We search 14 crystals that contain nitrogen for an electronic permittivity of 3.981, within 0.100, calculating one candidate at a time with r2SCAN+D4 in the unnamed code.

Previous calculations supply the following values of band gap:

| candidate | band gap (eV) |
|---|---|
| GaN (zinc blende) | 2.236 |
| LiH2N (I-4) | 3.946 |
| CuBC4N4 (P-43m) | 3.474 |
| Al3BN4 (P-43m) | 3.977 |
| Si3N4 (P6_3/m) | 5.011 |
| Al4CN2O (I-42m) | 2.475 |
| InAlN2 (P-4m2) | 1.573 |
| Ca2MgN2 (Cc) | 1.407 |
| Mg3N2 (R-3c) | 1.866 |
| Li3N (P6/mmm) | 1.505 |
| Si3N4 (Fd-3m) | 4.062 |
| AlN (P6_3/mmc) | 4.098 |
| Li4HN (I4_1/a) | 2.469 |
| Ga4CN2O (I-42m) | 2.039 |

The choice of candidate follows a pattern seen earlier for crystals that contain nitrogen. Where the band gap is larger, the electronic permittivity is mostly lower.

Starting with GaN, we obtain an electronic permittivity of 5.456. This is too high, so a crystal with a larger band gap is next: Si3N4 (Fd-3m), with 4.062 eV. It gives 4.886. Since the value exceeds the target, Si3N4 (P6_3/m) follows, with a larger band gap of 5.011 eV. It yields 3.997. This crystal is therefore the one sought, and the search ends after three runs.